The question is at which strain along [010] under uniaxial stress the density of Zr3GeO8 (Pmmm) reaches 5.379 g/cm³, within 0.006 g/cm³. It is answered by rigid-ion Morse calculations in LAMMPS. No settings other than 0, +1, +2 and +3 % are accessible for the runs.

The search is started at 0 %, where 5.455 g/cm³ results. It is known that stretching a crystal usually lowers its density. With the current value too high, the search was therefore moved to +2 %, which gave 5.395 g/cm³.

From a straight line through the last two results, the target is expected near +2.5 %. The run is made at +3 % and gives 5.364 g/cm³. The search ends without a setting inside the tolerance. Of the two neighbouring settings +2 % and +3 %, whose results enclose the target of 5.379 g/cm³, the closer one is +3 %, at 5.364 g/cm³. Linear interpolation between them places 5.379 g/cm³ at about +2.5 %.